The question is at what biaxial strain in the (001) plane the basal-plane Drude plasma energy of Ta (bcc) reaches 8.713 eV, to within 0.020 eV. It is answered by calculations with r2SCAN in the unnamed code. Runs can only be done at -1.5, -0.75, +0.75 and +1.5 %. Nothing in between is available.

The first run, at −0.75 %, gives 8.974 eV. As the value is too high and a single run gives no direction, the next run is at +1.5 %. It comes out at 8.572 eV. The last two runs, joined by a straight line, point to roughly +0.71 %. Running at +0.75 %, the nearest available, gives 8.721 eV. Inside the tolerance, so no further runs are needed. Three runs in all.